This memo describes a search for the thickness of a film with (10-10) faces at which CdTe (wurtzite) has a band gap of 1.41 eV, with a tolerance of 0.03 eV. The calculations use PBEsol in VASP. Calculations are available only at the following settings: 4, 7.9, 11.9 and 15.9 Å.

A first calculation at 15.9 Å yields 1.14 eV.
The first run used the setting at one end of the available range, and its result was too low. Only settings on one side therefore remain, and the next run uses 7.9 Å. It gives 1.41 eV.
The result agrees with the target of 1.41 eV within the tolerance, so no further runs are needed.